We look for the biaxial strain in the (0001) plane at which CdSe (wurtzite) has an in-plane stress of -1.03 GPa (to within 0.20 GPa), using PBE in VASP. Runs can be performed at -2.4, -1.2, +1.2 and +2.4 %, but not at any intermediate setting.

Starting at -2.4 %, we obtain -1.93 GPa.

So far the value is too low. We know that more stretching needs more tensile stress, so the search continues with +1.2 % and obtains 0.91 GPa.

A straight line through the last two runs reaches the target at about -1.3 %. The nearest available setting, -1.2 %, gives -0.94 GPa.

This matches the target of -1.03 GPa within the tolerance, so the search ends.